The aim here is to find the strain along [110] under uniaxial stress at which TaC (rock salt) attains a volume per atom of 11.199 Å³, to within 0.006 Å³. The answer comes from calculations with MACE-MPA-0, run in MACE 0.3.16. Within this study, a crystal can be computed at -0.8, 0, +0.8 and +1.6 % only.

The first run, at 0 %, gives 11.163 Å³. It is well established that stretching a crystal usually gives it more volume. As the current result was too low, the setting +0.8 % was the sensible next choice, and it returned 11.203 Å³. This meets the target within the tolerance, and two runs were needed in all.